At which strain along [100] under uniaxial stress does the transverse strain of TaNb2N3 (Amm2) reach 0.25 %, within 0.02 %? Calculations with PET-MAD-S 1.6 in UPET answer this. Runs are possible only at -1.5, -0.75, +0.75 and +1.5 %.

With +1.5 % as the starting point, the value is -0.24 %. It is known that a crystal that is stretched in one direction usually shrinks across it. With the current value too low, that points to -0.75 %, and the run there gives 0.13 %. A straight line through the last two runs reaches the target at about -1.48 %. The nearest available setting, -1.5 %, gives 0.25 %. The target of 0.25 % is met within the tolerance, and the search is complete after three runs.